The question: at which biaxial strain in the (100) plane does the minimum direct gap of SiGe2Sn3N8 (Pm) reach 0.93 eV, within 0.01 eV? Calculations with PBE in VASP 6.6.1 answer it. Only the settings -1.5, -0.75, 0, +0.75 and +1.5 % are open to us.

First run: at 0 %, the result is 0.84 eV. We are below the target. To learn the direction, a second run is needed. At −0.75 % it gives 0.89 eV. A linear estimate from the last two runs points to about −1.35 %. The closest setting we can use is −1.5 %. The result there is 0.93 eV. That result is close enough to the target of 0.93 eV. The search stops here.